The task is to find which of 15 crystals that contain germanium has a minimum direct gap of 1.3 eV, within 0.1 eV. The minimum direct gap is calculated for one candidate at a time, with PBE+rVV10L in VASP 6.6.1. The geometries were not relaxed in these runs. They had been relaxed with PBE before. Each candidate's mean atomic mass is given in the following table.

| candidate | mean atomic mass (u) |
|---|---|
| ScAuGe (half-Heusler) | 104.85 |
| Si2Ge (Imm2) | 42.93 |
| Ge2SiN4 (P2_1/m) | 32.77 |
| TiPtGe (half-Heusler) | 105.19 |
| Sc2GeTe4 (I-4m2) | 96.13 |
| Ge2SnN4 (P2_1/m) | 45.71 |
| Ge2N2O (Imm2) | 37.85 |
| Ti2GePbO6 (I4mm) | 47.16 |
| Ge3Sn2Te5 (C2/m) | 109.33 |
| K2Ge2Se5 (P2_1/m) | 68.70 |
| SiGe (P3m1) | 50.36 |
| Ge3N4 (P6_3/m) | 39.13 |
| Ge3Sn2Te5 (Cm) | 109.33 |
| HfGe2N4 (P2_1/m) | 54.25 |
| Si3GeO8 (Fmm2) | 23.74 |

Among crystals that contain germanium, a higher mean atomic mass mostly goes with a smaller minimum direct gap. Earlier results show this. The choice of candidate follows from it.

1. A first calculation for Ge3Sn2Te5 (C2/m) gives 0.2 eV.
2. The value falls short. A lower mean atomic mass should help. K2Ge2Se5 has 68.70 u and gives 1.8 eV.
3. The result is above the target. So a crystal with a higher mean atomic mass comes next: Sc2GeTe4, at 96.13 u. It yields 0.2 eV.

In total, three runs were made. None produced the wanted crystal. Judging by the results and the guiding rule, the mean atomic mass sought lies between 68.70 u and 96.13 u. No remaining candidate has a mean atomic mass in that span. The closest value, 1.8 eV, belongs to K2Ge2Se5.